Setting the change in volume per atom of CuO (P4_2/mmc) by varying the pressure

At what pressure does the change in volume per atom of CuO (P4_2/mmc) reach -5.19 %, to within 0.20 %? We answer this with PBE calculations in VASP. Calculations are available only at 2, 4, 6 and 8 GPa, so the answer has to be one of these settings.

We begin at 4 GPa and obtain -2.75 %. The result lies above the target, and the direction is not yet known, so we add a run at 2 GPa. It gives -1.42 %. Drawing a straight line through the last two results, we expect the target near 7.7 GPa. We therefore run at 8 GPa, the closest available setting, and obtain -5.17 %. This meets the target: at 8 GPa the result is -5.17 %, after three runs in all.